# Mean nearest-neighbour distance of PbSb2O6 (P-31m) as a function of pressure

Target: a mean nearest-neighbour distance of 2.075 Å (within 0.001 Å) for PbSb2O6 (P-31m). The pressure is varied and each setting is calculated with revPBE in GPAW. The entries for this crystal cover 0, 1.5, 3, 4.5 and 6 GPa and no other settings.

The first run, at 0 GPa, gives 2.094 Å. So far the value is too high. It is known that pressure usually brings the atoms closer together. Accordingly 1.5 GPa is tried next and yields 2.087 Å. A linear estimate through the last two points gives about 4.1 GPa, so the next run is at 4.5 GPa. It yields 2.074 Å. The result lies within the tolerance, and the search stops here.